### LiAlO2 (R-3m): adjusting biaxial strain in the (0001) plane to reach a given volume per atom

The question is which biaxial strain in the (0001) plane gives LiAlO2 (R-3m) a volume per atom of 8.3 Å³, allowing a deviation of 0.1 Å³. I answer it with Quantum ESPRESSO, at the PBE+D3(BJ) level. For this question I am restricted to runs at -1, 0, +1 and +2 %.

The first run, at −1 %, gives 7.9 Å³. I next try 0 %, because the current value is too low and stretching a crystal usually gives it more volume. The run gives 8.0 Å³. The change was in the right direction but too small, so I take +1 % next and obtain 8.1 Å³. The direction was right but the step too short. At +2 %, further on, the result is 8.3 Å³. This is within the tolerance, so I stop here.